Which of 10 crystals that contain oxygen has a volume per atom of 17.222 Å³, within 0.100 Å³? To answer this, the volume per atom is calculated for one candidate at a time with MACE-MPA-0 in MACE 0.3.16.

The table below gives the known mean atomic mass of each candidate.

\begin{tabular}{lr}
\hline
candidate & mean atomic mass (u) \\
\hline
KLaRuSnO6 (F-43m) & 49.4 \\
LiBiO3 (C2/c) & 52.8 \\
TaFePb2O6 (I4/m) & 74.7 \\
Lu2O3 (P6/mmm) & 79.6 \\
LaTiAl2O6 (R32) & 33.7 \\
CuCrO2 (R-3m) & 36.9 \\
Ca2TaRuO6 (I4/m) & 45.8 \\
CdGeO3 (R-3) & 46.6 \\
Li2ZrAlBO6 (R3m) & 21.7 \\
HfTi2NbO8 (Cmm2) & 41.3 \\
\hline
\end{tabular}

Previous work on crystals that contain oxygen shows that a higher mean atomic mass usually goes with a larger volume per atom. Within crystals that contain oxygen, this serves as a guide when choosing which candidate to calculate.

First, KLaRuSnO6 is calculated, giving a volume per atom of 13.174 Å³. Since the result falls short of the target, Lu2O3 is chosen next for its higher mean atomic mass of 79.6 u. Its value is 17.185 Å³. With 17.185 Å³, Lu2O3 meets the target of 17.222 Å³, after two runs.